Which strain along [1-100] under uniaxial stress gives Si3Sn (P3m1) a volume per atom of 23.72 Å³, to within 0.02 Å³? This is determined by calculations with PET-MAD-S 1.6 in UPET 0.3.1. Calculations are limited to 0, +1.2, +2.4 and +3.6 %.

A first calculation at +3.6 % yields 24.02 Å³. Value too high. The correction follows from the fact that stretching a crystal usually gives it more volume, so +2.4 % is run next and gives 23.86 Å³. A linear estimate from the last two runs puts the target near +1.3 %. The next run is at +1.2 %, the closest setting available, and gives 23.71 Å³. This matches the target within tolerance. Three runs in total.